How to screen films with (11-20) faces for a target electron affinity

In this example, the question is which of 12 films with (11-20) faces has an electron affinity of 3.8 eV, within 0.1 eV. We calculate the electron affinity for one candidate at a time, using PW91 in SIESTA 5.4.2. Before these calculations, the crystal structures had been relaxed with PBE. Since the band gap of each candidate was calculated earlier, we can list it right away:

```json
[
  {"candidate": "GaInN2(11-20)", "crystal structure": "R3m", "film": "8.5 Å", "band gap (eV)": 0.62},
  {"candidate": "ScAlInN3(11-20)", "crystal structure": "P3m1", "film": "6.3 Å", "band gap (eV)": 0.17},
  {"candidate": "Zn5SeS4(11-20)", "crystal structure": "R3m", "film": "5.8 Å", "band gap (eV)": 2.62},
  {"candidate": "MgZn2SeS2(11-20)", "crystal structure": "P3m1", "film": "7.9 Å", "band gap (eV)": 2.71},
  {"candidate": "Al2BAs3(11-20)", "crystal structure": "P3m1", "film": "3.8 Å", "band gap (eV)": 1.62},
  {"candidate": "AlInSbAs(11-20)", "crystal structure": "R3m", "film": "6.5 Å", "band gap (eV)": 0.27},
  {"candidate": "Al2PN(11-20)", "crystal structure": "P3m1", "film": "8.7 Å", "band gap (eV)": 1.12},
  {"candidate": "Si2GeC(11-20)", "crystal structure": "R3m", "film": "3.6 Å", "band gap (eV)": 0.84},
  {"candidate": "Sc3AlN4(11-20)", "crystal structure": "R-3m", "film": "7.8 Å", "band gap (eV)": 0.24},
  {"candidate": "InBPN(11-20)", "crystal structure": "P3m1", "film": "6.8 Å", "band gap (eV)": 0.54},
  {"candidate": "NaHClF(11-20)", "crystal structure": "R3m", "film": "4.1 Å", "band gap (eV)": 5.63},
  {"candidate": "AlGaAsN(11-20)", "crystal structure": "P3m1", "film": "7.2 Å", "band gap (eV)": 0.54}
]
```

Earlier results for films with (11-20) faces show that those with a larger band gap mostly have a smaller electron affinity. We can use this to guide the choice.

The first candidate is AlGaAsN(11-20), and its electron affinity comes out as 4.4 eV. That is too high, so next is a crystal with a larger band gap: Al2BAs3(11-20), at 1.62 eV. It gives 3.7 eV. This crystal matches the target, which ends the search after two runs.